Which of the 12 crystals of space group Fmmm reaches a density of 7.581 g/cm³, within 0.600 g/cm³? To answer this, r2SCAN calculations in the unnamed code are run for one candidate at a time. For every candidate, the known mean atomic mass is given in the following table.

| candidate | mean atomic mass (u) |
|---|---|
| Bi | 208.98 |
| ZrB2 | 37.61 |
| I | 126.90 |
| Rh | 102.91 |
| W | 183.84 |
| Ni | 58.69 |
| Sc | 44.96 |
| Mg | 24.30 |
| Re | 186.21 |
| Nb | 92.91 |
| Sr | 87.62 |
| Hf | 178.49 |

The choice draws on earlier results for crystals of space group Fmmm: those with a higher mean atomic mass mostly show a higher density. The first candidate is Sr, with a density of 2.558 g/cm³. With the result too low, I is chosen for its higher mean atomic mass of 126.90 u. It yields 5.197 g/cm³. From a linear estimate through the last two results, the target lies near a mean atomic mass of 162.38 u. The closest remaining candidate is Hf, at 178.49 u, which gives 12.198 g/cm³. After three runs, the screen ends without a match. Going by the results so far and the rule that guided the search, the wanted crystal should have a mean atomic mass between 126.90 u and 178.49 u, yet none of the untried candidates falls in that range. The closest result was that of I, with 5.197 g/cm³.